**Finding the strain along [001] under uniaxial stress at which TiAlCo2 (P4/mmm) reaches a target Fermi velocity**

The aim is to find the strain along [001] under uniaxial stress at which TiAlCo2 (P4/mmm) has a Fermi velocity of 3.178 ×10⁵ m/s, to within 0.020 ×10⁵ m/s. I use LDA in CP2K. Runs are available at -2.4, -1.6, -0.8 and 0 % and at no other settings.

I start at 0 % and obtain 2.914 ×10⁵ m/s. My first run used the setting at one end of the range, and its result came out too low. That leaves only settings on one side, so I ran -1.6 % next, which gives 3.167 ×10⁵ m/s. That is within the tolerance, so the search ends here.